This search goes through 9 crystals of space group Pm that contain nitrogen to find one with a mean nearest-neighbour distance of 2.0499 Å, within 0.0100 Å. The mean nearest-neighbour distance is calculated with r2SCAN+SOC in the unnamed plane-wave code, one candidate at a time.

We already know the mean atomic mass of all candidates. It is listed below.

| candidate | mean atomic mass (u) |
|---|---|
| Ta2RuCN2 | 84 |
| Si5SnN8 | 27 |
| Ta2WCN2 | 98 |
| AlIn3N4 | 53 |
| GaIn3N4 | 59 |
| Ta2VCN2 | 75 |
| SiGeSnN4 | 39 |
| Ge2SnN4 | 46 |
| Ta2NbCN2 | 82 |

Earlier results for crystals of space group Pm that contain nitrogen show that those with a higher mean atomic mass mostly have a larger mean nearest-neighbour distance. We can use this to guide the choice.

We begin with AlIn3N4. Its calculated mean nearest-neighbour distance is 2.0206 Å. Because the result is too low, we choose GaIn3N4, whose mean atomic mass of 59 u is higher. Its result is 2.0515 Å. Here we have found the crystal we wanted, after two runs.